### Worked example: finding the biaxial strain in the (001) plane at which Ti7NiSi8 (Pm) reaches a chosen strain normal to the plane

The task: find the biaxial strain in the (001) plane at which Ti7NiSi8 (Pm) has a strain normal to the plane of 1.115 %, give or take 0.200 %. Each trial is a PBEsol calculation run in VASP 6.6.1. Keep in mind that results can be obtained for -2.4, -1.2, +1.2 and +2.4 % only, so those are the settings we can check.

Run one is at +2.4 % and yields −2.155 %. So far the result is too low. Here it helps that a crystal that is stretched in a plane usually gets thinner across it. Following that, we move to +1.2 %, which gives −1.118 %. From the last two results, a straight line suggests about −1.4 %. So we try −1.2 %, the nearest available setting. The result is 1.021 %. That is within the tolerance of the target, so no further runs are needed.